### Selecting from crystals of four elements by longitudinal speed of sound

This section identifies which of 10 crystals of four elements has a longitudinal speed of sound of 5.32 km/s, within 0.20 km/s. We calculated candidates one by one with SevenNet-0+D3(BJ) in SevenNet 0.13.0. Earlier calculations provide the volume per atom for all candidates. The table lists them.

```
candidate   structure  volume per atom (Å³)
ZnBe2Cd3O6         P1                11.972
Na3AlGeSe        Ima2                24.223
Ba2TaAsO6       Fm-3m                14.433
Ba2TaAlO6       Fm-3m                12.834
Mg2TiSiO6          R3                 9.542
La2YCu3O6        C2/m                17.056
MgZnSi2O6          R3                 8.967
Sc2ZnSe2S2       Cmm2                25.675
ScAl2InO6          R3                10.087
CuBSeS            P-4                15.109
```

Among crystals of four elements, a larger volume per atom mostly goes with a lower longitudinal speed of sound, according to earlier results. This trend guided the search.

The first calculation, for Ba2TaAsO6, gives 5.79 km/s.

The value is too high. The next candidate, CuBSeS, has a larger volume per atom of 15.109 Å³ and gives 5.38 km/s.

The result is within the tolerance, so the search ends with this crystal after two runs.